The task is to find, among 10 crystals that contain cadmium, one whose band gap equals 3.0 eV within 0.1 eV. Calculations with B3LYP in VASP 6.6.1 are done one candidate at a time. Before these calculations, all structures were relaxed with LDA.

For every candidate, the mean atomic mass is already known. The table lists it.

```
candidate	structure	mean atomic mass (u)
Mg2CdHg2Te5	I-4m2	120
Mg2Cd2SeS3	Pmm2	56
Cd2Hg2Te2SeS	Pmm2	124
ZnCd3Te2Se2	Cmm2	102
Mg2CdHg2S5	I-4m2	72
Zn2Cd2SeS3	Pmm2	66
Mg3Cd4HgSe8	Pm	85
Be2Cd2SeS3	Pmm2	52
HgCdSe2	P-4m2	118
Mg2CdHg2Se5	I-4m2	96
```

Among crystals that contain cadmium, a higher mean atomic mass mostly goes with a smaller band gap. We use this to guide the search.

The starting candidate is Mg2CdHg2S5. The value obtained is 2.3 eV. The result lies below the target. We therefore turn to a crystal with a lower mean atomic mass: Be2Cd2SeS3, at 52 u. Its value is 3.0 eV. The result matches the target of 3.0 eV. This crystal is the one sought.